# Searching crystals that contain zirconium for a given band gap

Among 9 crystals that contain zirconium, I searched for a band gap of 0.5 eV within 0.1 eV, running AM05 in VASP for one candidate at a time. Before these calculations, all crystal structures were relaxed with r2SCAN.

Mean atomic mass is available for all candidates beforehand:

| candidate | structure | mean atomic mass (u) |
|---|---|---|
| Zr2HfTiO8 | P2/m | 44.73 |
| ZrTiSnPb3O9 | Cm | 68.23 |
| ZrHf2SnSe8 | I-42m | 99.89 |
| ZrSiGe | F222 | 63.98 |
| Zr3Ge3N8 | R-3m | 43.12 |
| ZrSi2GeO8 | C2/m | 29.00 |
| ZrTa2C3 | P-3m1 | 81.53 |
| ZrHf3Re8 | P3m1 | 176.36 |
| ZrVSiC | R3m | 45.57 |

For crystals that contain zirconium, previous results show a trend: higher mean atomic mass, mostly smaller band gap. The choice of candidates follows it. Starting with Zr2HfTiO8, the band gap comes out as 2.3 eV. That is above target. Next is ZrHf2SnSe8, with a higher mean atomic mass of 99.89 u. Result: 0.5 eV. This crystal meets the target within the tolerance. Total: two runs.